Goal: the biaxial strain in the (11-20) plane at which the minimum direct gap of Al2GaN3 (P3m1) reaches 3.5 eV, within 0.1 eV. Calculations use LAK in VASP 6.6.1. The input structures had been relaxed with PBEsol first. The choice is limited to -1, 0, +1 and +2 %. Runs at other settings are not possible.

At 0 %, the first calculation gives 3.9 eV. Above target. With one point the trend is unknown, so −1 % is tried next. Result: 4.0 eV. The value moved away from the target. +2 %, on the other side, gives 3.5 eV. This is close enough. The search is complete after three runs.